We look among 16 crystals of 5 elements for a band gap of 3.064 eV, within 0.200 eV. The band gap is computed for a single candidate at a time, using r2SCAN in VASP. The crystal structures were relaxed beforehand with a different method, LDA. The table below gives the mean atomic mass of each candidate, which is known in advance.

| candidate | structure | mean atomic mass (u) |
|---|---|---|
| Ca2ZrTiS2O4 | I4mm | 34.74 |
| ZrHfSiGeO8 | I-4m2 | 41.54 |
| BaSrTiSnO6 | Pmm2 | 48.75 |
| LaLuScAlO6 | R3 | 48.18 |
| Zn8Cd2Te5Se4S | Pm | 86.69 |
| ZrTiCd2S2O4 | I4mm | 49.20 |
| GaInCd3GeO8 | Cm | 51.60 |
| SrHfTiPbO6 | I-4 | 61.72 |
| ZrHf3Te2S2O4 | P1 | 84.17 |
| Ga4Fe2WMoGe4 | I-42m | 80.07 |
| Ba2Ca2Hf3TiO12 | P-4 | 56.51 |
| Hf4TiSi2SnO16 | P-4m2 | 49.70 |
| Hf2TaNbCN3 | P4mm | 85.61 |
| Zn8Cd2TeSe4S5 | Pm | 67.58 |
| Ba2SrCaTi4O12 | I4/mmm | 39.29 |
| Al2In8SbAs3P6 | Pm | 75.24 |

Among crystals of 5 elements, a higher mean atomic mass mostly goes with a smaller band gap, according to earlier results. The search uses this to pick the next candidate.

First up is LaLuScAlO6, with a band gap of 5.271 eV. The result is above the target. We turn to a crystal with a higher mean atomic mass: Zn8Cd2TeSe4S5, at 67.58 u. Its result is 1.574 eV. Fitting a straight line to the last two results gives a mean atomic mass of about 59.76 u. So SrHfTiPbO6 is next, at 61.72 u. Its result is 2.941 eV. So the search has found its crystal. It took three runs.